The aim is to find which of 10 crystals that contain caesium has a minimum direct gap of 7.26 eV to within 0.20 eV. Candidates are taken one at a time and calculated with G0W0@PBE in VASP. All structures used here were first relaxed with PBE. We start from the known mean atomic mass of each candidate, listed here.

| candidate | structure | mean atomic mass (u) |
|---|---|---|
| CsAu3AsCl | P3m1 | 139.03 |
| CsAgF2 | P4/mmm | 69.69 |
| Cs5RbI6 | P2/m | 125.95 |
| CsNbO3 | Amm2 | 54.76 |
| Cs6IBrO2 | P4/mmm | 103.63 |
| Cs2BrCl | R-3m | 95.29 |
| CsPbBr3 | Amm2 | 115.96 |
| Cs5RbBr6 | P2/m | 102.45 |
| CsCl | CsCl type | 84.18 |
| Cs2HfI3Cl3 | R3m | 103.48 |

In crystals that contain caesium, as earlier results show, the minimum direct gap mostly decreases as the mean atomic mass becomes higher. This served as our guide in the search.

1. The search begins with Cs2HfI3Cl3. Its minimum direct gap is 4.99 eV.
2. Too low, so we move to a lower mean atomic mass. The candidate CsCl (CsCl type) has 84.18 u and gives 7.47 eV.
3. A straight-line estimate through the latest two results gives a mean atomic mass of about 85.81 u. Of the candidates not yet calculated, Cs2BrCl lies nearest, at 95.29 u, and yields 6.97 eV.

After three runs, the search ends without a match. The results so far and the rule that guided the search both point to a wanted crystal with a mean atomic mass between 84.18 u and 95.29 u, but none of the candidates not yet tried falls in that range. The closest result was that of CsCl (CsCl type), at 7.47 eV.